To determine the pressure at which RbCl (rock salt) attains a minimum direct gap of 5.871 eV, within 0.040 eV, a series of r2SCAN calculations was carried out in VASP. Only the settings 0, 1.5, 3, 4.5 and 6 GPa can be examined, as the runs are restricted to these values.

At 0 GPa, the initial run yields 5.556 eV. With the first run placed at one end of the range of settings and its result too low, the remaining candidates all lay on one side, and the following run, at 3 GPa, gave 5.998 eV. The straight line connecting the two latest results crosses the target at about 2.1 GPa, and the nearest available choice, 1.5 GPa, gives 5.801 eV. Although the target of 5.871 eV lies between the values obtained at the neighbouring settings 1.5 GPa and 3 GPa, neither value is within the tolerance, so the search found no setting. The nearest result, 5.801 eV, belongs to 1.5 GPa, and interpolating along a straight line gives about 2.0 GPa as the point where the target would be reached.